The search covers 10 crystals that contain carbon. The goal is a minimum direct gap of 0.879 eV within 0.100 eV, calculated for each candidate in turn with WC in GPAW 26.7.0.

The following table shows, for each candidate, the mean nearest-neighbour distance that earlier calculations report.

\begin{tabular}{lrr}
\hline
candidate & structure & mean nearest-neighbour distance (Å) \\
\hline
SnC & wurtzite & 2.174 \\
GaSiCN & P3m1 & 1.863 \\
Si5CN8 & F-43m & 1.728 \\
SnC & P3m1 & 2.176 \\
HfSi3C4 & Amm2 & 1.923 \\
Si3C5 & P-43m & 1.734 \\
CaC2 & I4/mmm & 1.685 \\
AlSiCN & P3m1 & 1.853 \\
SiC & zinc blende & 1.890 \\
ZrSiC2 & R3m & 1.971 \\
\hline
\end{tabular}

We pick candidates with a simple rule that holds for crystals that contain carbon: a larger mean nearest-neighbour distance usually comes with a smaller minimum direct gap.

Si5CN8 comes first, with a minimum direct gap of 1.964 eV.

Too high, so you choose GaSiCN, whose mean nearest-neighbour distance is larger at 1.863 Å. The calculation gives 2.756 eV.

Contrary to the rule, GaSiCN moves away from the target. So the mean nearest-neighbour distance is only part of the picture, and the search goes on. Since the value exceeds the target, SnC (wurtzite) comes next, with a larger mean nearest-neighbour distance of 2.174 Å. It gives 0.945 eV.

That matches the target of 0.879 eV, and the search ends after three runs.